Adjustment of biaxial strain in the (001) plane to set the density of MgRuSn4 (I4/mcm)

The density of MgRuSn4 (I4/mcm) was to be brought to 7.71 g/cm³, within 0.03 g/cm³, by choice of the biaxial strain in the (001) plane. The runs used PBE in the unnamed code. Runs were possible only at the following settings: -2.4, -1.2, 0, +1.2 and +2.4 %.

At −1.2 %, the first run gave 7.59 g/cm³. So far the value had been too low. It is known that stretching a crystal usually lowers its density. On that basis −2.4 % was chosen next, and it gave 7.72 g/cm³. This was within the tolerance, and the search ended after two runs.